Crystals of space group I-4m2 screened for Young's modulus

This section searches 13 crystals of space group I-4m2 for a Young's modulus of 163 GPa, within 6 GPa. Calculations are done individually with MACE 0.3.16, using MACE-MPA-0+D3(BJ). Values of formation energy for each candidate, from earlier calculations, are listed below.

```
candidate	formation energy (eV/atom)
AlGa4P5	-0.4456
Zr5HfSi2O16	-3.4492
Ge2CO2	-0.7805
CdHg4S5	-0.2990
Ga3AsP2	-0.3774
Al3AsP2	-0.5317
LaTaSiGeO8	-2.8096
In3AsP2	-0.1811
ZrGeO4	-2.5901
AlGa4Sb5	-0.1070
Mg2Zn3O5	-2.0770
Hf2SiSnO8	-2.9808
AlGa4As5	-0.3417
```

Earlier results show that Young's moduli of crystals of space group I-4m2 mostly fall as their formation energies rise. The choice of candidates follows this.

1. Al3AsP2 is calculated first and gives 109 GPa.
2. Since the value is below the target, Mg2Zn3O5 is chosen next for its lower formation energy of -2.0770 eV/atom. It yields 113 GPa.
3. The result falls short of the target. The next candidate has a lower formation energy: Hf2SiSnO8 (-2.9808 eV/atom), which gives 159 GPa.

With this result the target of 163 GPa is met. This is the crystal sought.